We seek the biaxial strain in the (001) plane that brings the density of Mg5Cd2O7 (C2/m) to 5.10 g/cm³. The tolerance is 0.01 g/cm³. Calculations use PET-OMat-S in UPET 0.3.1. Calculations are available only at -3, -2, -1 and 0 %.

At 0 %, the result is 4.97 g/cm³. The value so far is too low. Since stretching a crystal usually lowers its density, the next run uses -2 %. It gives 5.10 g/cm³. This meets the target of 5.10 g/cm³: at -2 %, the value is 5.10 g/cm³. The search took two runs.